**Setting the mean nearest-neighbour distance of Ti2SiC (Pmn2_1) by adjustment of thickness of a film with (100) faces**

This memo describes a search for the thickness of a film with (100) faces at which Ti2SiC (Pmn2_1) has a mean nearest-neighbour distance of 2.1049 Å, with a tolerance of 0.0020 Å. The calculations use PET-OMat-S in UPET. Calculations are available only at the following settings: 4.5, 6, 7.5 and 8.9 Å.

The search begins at 8.9 Å, which gives 2.0929 Å.

With the first run at the limit of the range giving too low a value, the remaining settings all lie on one side of it. Of these, 7.5 Å is taken next. The result is 2.0966 Å.

As the last step was in the right direction but too small, the setting is advanced to 6 Å. The result is 2.1038 Å.

This satisfies the tolerance, and the search is concluded.

All runs discussed in the preceding text are summarized in the table below, in order of execution.

```
thickness (Å)  mean nearest-neighbour distance (Å)
8.9                                         2.0929
7.5                                         2.0966
6                                           2.1038
```